We seek the pressure at which CaCO3 (Ama2) has a lattice parameter a of 8.5463 Å, within 0.0040 Å. The answer comes from PET-OMat-S calculations in UPET 0.3.1. Only the settings 0, 2.5, 5 and 10 GPa are available for runs.

We start at 2.5 GPa. The result is 8.5251 Å. The result falls short of the target. We need a second point to find the direction. At 5 GPa we get 8.5441 Å. This is close enough to the target of 8.5463 Å. The search stops here.